### A search over biaxial strain in the (10-10) plane for a chosen mean nearest-neighbour distance of Mg2TiSnO6 (R3)

Calculations with rigid-ion Morse in LAMMPS were used to determine at which biaxial strain in the (10-10) plane the mean nearest-neighbour distance of Mg2TiSnO6 (R3) came to 1.951 Å, within 0.002 Å. The calculations were restricted to the settings -3.6, -2.4, -1.2 and 0 %, and no other values were accessible.

Starting at -3.6 %, the first result was 1.939 Å. At this stage the result was too low. It is known that stretching a crystal usually moves its atoms apart, so the search moved to -2.4 %. There the value was 1.952 Å. The search was therefore finished, having reached 1.951 Å within the tolerance.